**Pressure as a means of setting the volume per atom of SnPbTeS (R3m)**

For SnPbTeS (R3m), the question is which pressure brings the volume per atom to 26.629 Å³, within 0.100 Å³. This is answered by calculations with rev-vdW-DF2 in Quantum ESPRESSO 7.5. Runs are limited to 0, 1.5, 3, 4.5 and 6 GPa, and no intermediate settings are available.

Starting at 4.5 GPa, we obtain 26.864 Å³.

So far the value is too high. It is known that pressure lowers the volume per atom. The search therefore moves to 6 GPa, which gives 26.291 Å³. None of the available settings gives a result within the tolerance of the target value. The target, 26.629 Å³, lies between the results for 4.5 GPa and 6 GPa, which are adjacent settings. The closest result is 26.864 Å³, for 4.5 GPa, and a straight line between the two results meets the target at about 5.1 GPa.